**Finding the strain along [100] under uniaxial stress that gives Ti2N (rutile) a chosen transverse strain**

Using PBE in the unnamed plane-wave code, we search for the strain along [100] under uniaxial stress at which the transverse strain of Ti2N (rutile) comes to −0.497 %, allowing a deviation of 0.100 %. The setting must come from the list -3, -1.5, +1.5 and +3 %, as these are the only values at which a run is possible.

The search opens with a run at −3 %. It yields 1.000 %. So far the value is too high. Given that a crystal that is stretched in one direction usually shrinks across it, the search turns to +1.5 %, where the calculation yields −0.531 %. The result is close enough to the target of −0.497 %, so no further run is needed. The runs, interpolated, give −0.497 % exactly at about +1.40 %.